I look among 9 crystals that contain gold for one with an elastic constant C12 of 66 GPa within 2 GPa, calculating each candidate in turn with MACE-MPA-0 in MACE.

The volume per atom of each candidate is known from earlier calculations and is listed below.

```
candidate              volume per atom (Å³)
InAgAuPd (R-3m)                        18.1
Au8Pt (I4/mmm)                         17.7
Zn3GaAu3Sb (R3m)                       19.0
Ni3Au3Sn2 (P-6m2)                      16.6
Mn6AlAuC2 (P4/mmm)                     11.9
MgBe4Au3 (R3)                          13.1
In4CoAu (R-3m)                         22.1
FeAuPd6 (P4/mmm)                       15.4
AuSiAs (half-Heusler)                  20.2
```

In earlier results for crystals that contain gold, the elastic constant C12 mostly falls as the volume per atom rises, so a larger volume per atom points to a lower elastic constant C12. I picked candidates on that basis.

For FeAuPd6, the first candidate, I get 141 GPa. Since the value is above the target, I choose In4CoAu, whose volume per atom is larger at 22.1 Å³. Its result is 53 GPa. A linear estimate from the last two results points to a volume per atom near 21.1 Å³. The closest remaining candidate is AuSiAs, at 20.2 Å³, which gives 85 GPa. I am ending the search without a match. From the results so far and the rule that guided the search, the crystal I want should have a volume per atom between 20.2 Å³ and 22.1 Å³, but none of the untried candidates falls in that range. The closest result was that of In4CoAu, at 53 GPa.